# Search for a target ionisation energy among sheets that contain hydrogen

Which of 11 sheets that contain hydrogen has an ionisation energy of 4.71 eV, within 0.09 eV? The ionisation energy is calculated for one candidate at a time with rev-vdW-DF2 in VASP 6.6.1. Earlier calculations provide the band gap for every candidate, as shown below.

| candidate | form | band gap (eV) |
|---|---|---|
| MgH2O2 | single layer | 3.0 |
| As3H5O10 | single layer | 3.3 |
| ZnCdH4O4 | 2 layers | 2.0 |
| ScHO2 | 2 layers | 3.9 |
| MoSiH4N2 | 2 layers | 1.7 |
| CdH2O2 | single layer | 2.1 |
| LiH2NO3 | single layer | 2.5 |
| Si3H | parallel, H over a hollow | 0.9 |
| NiH2O2 | 2 layers | 0.8 |
| AlHO2 | 5 layers | 4.1 |
| SiH | single layer | 2.2 |

Earlier results for sheets that contain hydrogen show that those with a larger band gap mostly have a higher ionisation energy, which guides the choice of candidates.

The first calculation, of AlHO2, yields 5.77 eV. Too high, so the search turns to a smaller band gap, choosing MgH2O2 (3.0 eV), which gives 4.66 eV. The search ends here, as this crystal fulfils the requirement.